**Locating a specified ionisation energy among films that contain sulfur**

Which of 15 films that contain sulfur has an ionisation energy of 5.03 eV within 0.07 eV? Candidates are calculated one at a time with PBE in CP2K. Before these calculations, all structures had been relaxed with PBEsol.

Candidate band gaps from earlier calculations are tabulated below.

| candidate | crystal structure | film | band gap (eV) |
|---|---|---|---|
| Zr2SO3(100) | – | 10 Å, S at the surface | 1.37 |
| AlAuS3(010) | Cc | 16.9 Å | 0.43 |
| Pb5Se2S3(11-20) | R-3m | 8.5 Å | 1.18 |
| GeSn2Te2S(11-20) | P3m1 | 6.3 Å | 0.35 |
| Hg5Te2Se2S(11-20) | R3m | 6.6 Å | 0.91 |
| Ge5Te3S2(010) | Cm | 6.0 Å | 0.57 |
| Cd4HgSe4S(11-20) | R3m | 4.3 Å | 1.91 |
| MnCd2S3(010) | Imm2 | 12.1 Å | 0.80 |
| ZnHgSeS(11-20) | R3m | 8.1 Å | 1.25 |
| HgS(110) | zinc blende | 8.3 Å | 0.77 |
| Zn2SeS(11-20) | R3m | 7.8 Å | 2.24 |
| Pb2SeS(10-10) | R-3m | 3.7 Å | 0.59 |
| ZnCdSeS(11-20) | P3m1 | 6.1 Å | 2.14 |
| Ir2SbAsS2(001) | P2_1 | 17.7 Å | 0.46 |
| AlAgS2(11-20) | P3m1 | 15.7 Å | 1.59 |

Earlier results for films that contain sulfur show that a larger band gap mostly goes with a higher ionisation energy. This guides the choice among films that contain sulfur. Starting with Ir2SbAsS2(001), the calculated ionisation energy is 4.95 eV. The last value is too low. Moving to a larger band gap, the next candidate is Pb2SeS(10-10), with 0.59 eV. It gives 4.30 eV. Against the rule of thumb, Pb2SeS(10-10) moved the result away from the target. The band gap does not determine the outcome alone. The search goes on. Since the value falls short of the target, ZnHgSeS(11-20) is chosen next for its larger band gap of 1.25 eV. Result: 5.71 eV. A straight line through the last two results places the target at a band gap of about 0.93 eV. Of the remaining candidates, Hg5Te2Se2S(11-20) is nearest, at 0.91 eV, and gives 5.07 eV. This crystal is the one sought. The search is complete.